The minimum optical phonon frequency across crystals that contain gallium and the search for a desired value

Calculations with VASP, using PBEsol, are performed candidate by candidate in order to find which of 10 crystals that contain gallium has a minimum optical phonon frequency of 47.38 cm⁻¹, within 3.00 cm⁻¹.

For each candidate the mean nearest-neighbour distance has been computed before, and the results are set out here.

\begin{tabular}{lrr}
\hline
candidate & structure & mean nearest-neighbour distance (Å) \\
\hline
Ga2BP3 & Imm2 & 2.104 \\
AlGa3In2Sb6 & P3m1 & 2.687 \\
ZnAlGaO4 & R3m & 1.926 \\
Al2Ga2AsP3 & P3m1 & 2.375 \\
GaAuBi2 & P4/mmm & 3.138 \\
AlGaIn2As4 & Pmm2 & 2.511 \\
CaLi3GaTe4 & P-43m & 2.727 \\
Al2Ga3Sb4As & Cm & 2.578 \\
ZrGaAu & half-Heusler & 2.694 \\
Li5GaTeN2 & P4/mmm & 2.096 \\
\hline
\end{tabular}

In earlier results for crystals that contain gallium, the mean nearest-neighbour distances and minimum optical phonon frequencies have mostly moved in opposite directions, a larger mean nearest-neighbour distance usually meaning a lower minimum optical phonon frequency. The selection follows this pattern.

1. The calculation for AlGa3In2Sb6, the first candidate, yields 25.13 cm⁻¹.
2. The next candidate, AlGaIn2As4, has a smaller mean nearest-neighbour distance, namely 2.511 Å, since the last result was too low. Its value is 53.01 cm⁻¹.
3. The two most recent results, taken as lying on a straight line, indicate a mean nearest-neighbour distance of approximately 2.547 Å. Al2Ga3Sb4As, with 2.578 Å, is closest to this and yields 48.23 cm⁻¹.

This is the crystal that was sought, and the search ends after three runs.